The aim here is to find the isotropic strain at which BaO (rock salt) has a volume per atom of 23.0 Å³ to within 0.2 Å³. We address this with PBE in the unnamed plane-wave code. Runs are available at -2.6, -2.2, 0, +2.21 and +3.62 % and at no other settings.

Beginning at -2.6 %, we find 20.0 Å³.

The value so far is too low. Since a stretched lattice has more volume per atom, the next run moved to -2.2 %, which gave 20.2 Å³.

The linear estimate based on the last two runs is about +3.40 %. Running at +3.62 %, the nearest setting on offer, gives 24.1 Å³.

From a straight line through the last pair of results, the target should be reached near +1.98 %. The nearest setting available to us is +2.21 %, and it yields 23.1 Å³.

That result lies within the tolerance, and no further runs were needed. The search took four runs in total.